Screening crystals of space group P-4m2 for a target minimum direct gap

We searched among 10 crystals of space group P-4m2 for one with a minimum direct gap of 0.360 eV, within 0.090 eV, calculating the minimum direct gap with r2SCAN in VASP 6.6.1 for one candidate at a time. All calculations were performed on structures that had previously been relaxed with PBE.

The table below gives the known mean atomic mass for every candidate.

```
candidate,mean atomic mass (u)
MgZnO2,30.42
ZrTiSe4,75.83
ZrSnO4,45.66
ZrTiO4,33.85
In2AsP,83.88
GeSn3O8,46.40
Cu3Ag3N2,67.78
Zr2HfTiO8,44.73
Li2ZnCdP2,42.27
Zn2PCl,49.30
```

Among crystals of space group P-4m2, earlier results indicate that a higher mean atomic mass is mostly accompanied by a smaller minimum direct gap. This relation was used to select the next candidate.

1. The search started with Li2ZnCdP2, whose minimum direct gap comes out as 1.436 eV.
2. As the value lies above the target, the search continued with Cu3Ag3N2, which has a higher mean atomic mass of 67.78 u and gives 0.733 eV.
3. A straight line through the last two results puts the target at a mean atomic mass of about 81.32 u. Of the candidates left, In2AsP comes nearest, with 83.88 u. It gives 0.329 eV.

Its value matches the target of 0.360 eV within the tolerance, so this is the crystal that was sought.